### Selecting among films that contain germanium by ionisation energy

Among 14 films that contain germanium, one is sought whose ionisation energy is 4.7 eV, within 0.1 eV. Each candidate is calculated in turn, using PBE+D3(BJ) in VASP 6.6.1. All structures had first been relaxed with PBEsol.

For each candidate, the band gap is already known from earlier calculations. The following table gives these values.

| candidate | crystal structure | film | band gap (eV) |
|---|---|---|---|
| MgZnGe3O8(100) | – | 10 Å, Zn at the surface | 3.14 |
| Si2GeC(100) | Pmn2_1 | 8.5 Å | 0.34 |
| Mg2Ge3O8(100) | – | 10 Å, Mg at the surface | 3.20 |
| Al2SiGeO7(010) | Cm | 3.9 Å | 1.17 |
| CaGe2(11-20) | P6_3mc | 8.0 Å | 0.39 |
| GeSn(110) | zinc blende | 8.6 Å, H-capped | 0.74 |
| SiGe2Sn(100) | Pmn2_1 | 10.3 Å, H-capped | 0.92 |
| MgGe3SnO8(100) | – | 10 Å, Sn at the surface | 3.39 |
| GeSnO4(001) | P2_1/c | 9.8 Å | 0.87 |
| CdGeAs2(110) | I-42d | 8.4 Å | 0.57 |
| SiGeN2O(100) | P2_1 | 14.4 Å | 2.94 |
| Si2GeN4(010) | P2_1/m | 4.4 Å | 0.72 |
| SiGeSn(001) | C2/m | 10.6 Å, H-capped | 0.83 |
| SiGeO4(010) | Cmmm | 12.3 Å | 2.22 |

For films that contain germanium, a larger band gap mostly goes with a higher ionisation energy. The search uses this as a guide.

1. First, MgZnGe3O8(100) is calculated. The result is 6.8 eV.
2. The result is too high. The next candidate is Al2SiGeO7(010), with a smaller band gap of 1.17 eV. It gives 5.7 eV.
3. This is too high. So the next candidate should have a smaller band gap. It is Si2GeC(100), with a band gap of 0.34 eV. It gives 4.8 eV.

The value is close enough to 4.7 eV. This crystal is therefore the answer.